Question: at which thickness of a film with (11-20) faces does the electron affinity of ZnO (wurtzite) reach 5.144 eV, within 0.020 eV? Calculations with LDA in Quantum ESPRESSO answer it. A relaxation with PBE preceded these calculations. The set of possible settings is fixed. It consists of 4.9, 6.6, 8.2 and 9.9 Å.

First run: 8.2 Å, giving 5.222 eV. The result exceeds the target. To find the direction, a second run is made at 4.9 Å. Result: 4.891 eV.

The results at 4.9 Å and 8.2 Å bracket the target. So 6.6 Å is next. Result: 5.131 eV. This lies within the tolerance. The search ends.